Which of 16 crystals of three elements has a minimum direct gap of 3.206 eV, within 0.200 eV? This is answered by calculating the minimum direct gap of one candidate at a time, with PBE in GPAW.

The following table collects the formation energy of the candidates, as found in earlier calculations.

| candidate | formation energy (eV/atom) |
|---|---|
| Na2TeO4 (Fddd) | -1.375 |
| HfPbO3 (Amm2) | -2.500 |
| Sc2GeTe4 (I-4m2) | -0.814 |
| TaAlO4 (Cmc2_1) | -2.666 |
| NaInTe2 (I4/mcm) | -0.579 |
| HfSi2O6 (C222) | -2.858 |
| NaAlH4 (I-4m2) | -0.052 |
| Tl2BrCl (P4mm) | -0.941 |
| Rb5CuSe3 (P-62m) | -0.836 |
| MgZnF4 (I4_1/amd) | -2.750 |
| ScGaO3 (R3m) | -2.452 |
| Ge2Sb2S5 (Cm) | -0.221 |
| TiSiO4 (Pmn2_1) | -2.719 |
| Si3SnC4 (P3m1) | 0.132 |
| Zn3Te2Se (P6_3mc) | -0.521 |
| Ge2SnS3 (Cm) | -0.300 |

Within crystals of three elements, previous results show an opposite trend between the two properties: as the formation energy increases, the minimum direct gap mostly decreases. The next candidate is chosen with this in mind.

First, Ge2Sb2S5 is calculated. Its minimum direct gap is 0.473 eV.

To bring the result up, the search picks a crystal with a lower formation energy: ScGaO3 (-2.452 eV/atom). It gives 1.930 eV.

That is below the target. The next candidate therefore has a lower formation energy: MgZnF4, at -2.750 eV/atom, which gives 4.350 eV.

Drawing a straight line through the last two points gives a formation energy of roughly -2.609 eV/atom for the target, and the nearest remaining candidate, TaAlO4 (-2.666 eV/atom), yields 3.345 eV.

With this result the search is complete. It took four runs in total.